### A search over the biaxial strain in the (001) plane for the mean nearest-neighbour distance of MgNi3C (Pm-3m)

Using PBEsol as run in VASP 6.6.1, calculations are performed for MgNi3C (Pm-3m) at several values of the biaxial strain in the (001) plane until its mean nearest-neighbour distance lies within 0.0020 Å of 2.0307 Å. It should be kept in mind that the runs are restricted to the settings -2.4, -1.6, -0.8 and 0 %.

The first calculation, at -2.4 %, gives 2.0094 Å. Stretching a crystal usually moves its atoms apart, as is known from physics. With the current value too low, this fixes the side on which the next setting lies, and -1.6 % was therefore run. Its result was 2.0206 Å.

By a linear estimate from the two most recent runs, the target lies at about -0.88 %. The calculation at the nearest available setting, -0.8 %, gives 2.0318 Å. With this result the target of 2.0307 Å is met within the tolerance, and the search ends.

The runs discussed so far are summarised in the table below, which keeps the order in which they were performed.

```
strain (%)	mean nearest-neighbour distance (Å)
-2.4	2.0094
-1.6	2.0206
-0.8	2.0318
```